Task: find the biaxial strain in the (001) plane at which the minimum direct gap of Al5GaAs6 (Pmm2) reaches 1.040 eV, within 0.020 eV. Calculations use PBE in GPAW. We can run at -3, -1.5, 0, +1.5 and +3 % and at no other setting.

Start at 0 %. Result: 1.430 eV.

The value is above target. To find the direction, we run at +3 %. Result: 1.031 eV.

The result is close enough to 1.040 eV. The search ends here, after two runs.

Interpolated estimate for exactly 1.040 eV: about +2.93 %.